Here we search for one setting. What biaxial strain in the (001) plane brings the maximum zone-centre phonon frequency without LO shift of TiO2 (I4_1/amd) to 641 cm⁻¹? We accept any result within 3 cm⁻¹. The runs use Quantum ESPRESSO 7.5 with PBEsol. We can only run the calculation at a fixed set of settings. These are -3, -2, -1 and 0 %.

Run one, at 0 %, gives 618 cm⁻¹. The first run sat at the edge of the available settings. Its result was too low, so every remaining candidate lies on one side. We try -2 % and get 664 cm⁻¹. Draw a straight line through the last two runs. It reaches the target at about -1.0 %. The nearest available setting is -1 %. It gives 641 cm⁻¹. The result lies within the tolerance. The search is over after three runs.